Adjusting strain along a shortest lattice vector under uniaxial stress to reach a chosen band gap in GeSb2Te4 (single layer)

Target: a band gap of 0.24 eV for GeSb2Te4 (single layer), within 0.01 eV. To get there, the strain along a shortest lattice vector under uniaxial stress is changed and each run is calculated in VASP with rSCAN. Structures used here were first relaxed at the PBE level. Runs can be done only at 0, +1, +2 and +4 %.

At 0 % the result is 0.51 eV.

With the first run at the end of the range and the result too high, the search can only go one way. +2 % comes next and gives 0.38 eV.

The last two runs, joined by a straight line, put the target near +4.2 %. Next is +4 %, the nearest available, with 0.24 eV.

Target reached, and the search ends after three runs.